I want to find, among 12 films that contain gallium, one with an ionisation energy of 7.3 eV, within 0.1 eV. I compute the candidates one after another with HSE06 in VASP 6.6.1. The geometries had been relaxed with LDA before I ran these calculations.

The table below lists the band gap of each candidate, taken from earlier calculations.

```
candidate         crystal structure                    film  band gap (eV)
GaAs(110)                      Pa-3                  12.2 Å            0.8
InGaZnO4(11-20)                 R3m                   6.6 Å            3.3
Al3GaAsP3(11-20)                R3m                   7.8 Å            2.0
AlGaSbAs(11-20)                P3m1                   8.3 Å            1.6
GaInAsP(11-20)                  R3m                   4.0 Å            2.4
GaInSb2(100)                 Pmn2_1                   4.4 Å            1.9
AlGaPN(11-20)                  P3m1                   8.6 Å            2.1
Ga4SbAsP2(11-20)                  –  8 Å, As at the surface            1.6
Ga3SbP2(11-20)                 P3m1                   6.0 Å            0.8
GaAlAs2(11-20)                  R3m                   6.0 Å            0.8
GaSb(110)               zinc blende                  12.8 Å            1.1
Ga2S3(100)                     Imm2                   5.4 Å            3.0
```

For films that contain gallium, earlier results show the band gap and the ionisation energy mostly rising together: a larger band gap, a higher ionisation energy. I choose the candidates with this in mind.

1. Run 1: AlGaSbAs(11-20), with an ionisation energy of 5.4 eV.
2. Since the result falls short of the target, I choose InGaZnO4(11-20), with a larger band gap of 3.3 eV. It yields 7.3 eV.

The result is close enough to 7.3 eV, so this crystal is my answer.